Selection of a crystal by density from crystals of space group P4/nmm

The aim is to find, among 10 crystals of space group P4/nmm, one with a density of 5.405 g/cm³, within 0.200 g/cm³. Candidates are calculated one after the other with PBEsol in GPAW 26.7.0. The mean atomic mass of every candidate is already known and is listed below.

| candidate | mean atomic mass (u) |
|---|---|
| CePt2Si2 | 117.29 |
| BaZnPF | 63.17 |
| LiBeP | 15.64 |
| ZrAl2Cu | 52.18 |
| KMgAs | 46.11 |
| KMgP | 31.46 |
| LaSbTe | 129.42 |
| AlCo | 42.96 |
| KMgSb | 61.72 |
| ZrVC2 | 41.55 |

For crystals of space group P4/nmm, earlier results link a higher mean atomic mass to a higher density in most cases. Candidates are chosen with this in mind. First, KMgSb is calculated. Result: 3.304 g/cm³. Too low. A crystal with a higher mean atomic mass is chosen, BaZnPF (63.17 u), and gives 5.296 g/cm³. The search ends with this crystal.